## NaLaTi2O6 (I-42m): finding the biaxial strain in the (001) plane that gives a chosen band gap

For NaLaTi2O6 (I-42m), the band gap depends on the biaxial strain in the (001) plane. Runs with HSE06 in VASP are used to find where it equals 3.56 eV, within 0.01 eV. The calculations start from structures relaxed with another method, PBEsol. The settings open to calculation are -2.4, -1.2, 0, +1.2 and +2.4 %.

Starting at +2.4 %, we obtain 3.40 eV. With the first run at the edge of the range and its value too low, one side of the range is closed. The next run is at 0 %. Its value is 3.56 eV. The result of 3.56 eV at 0 % meets the target. In total, two runs were needed.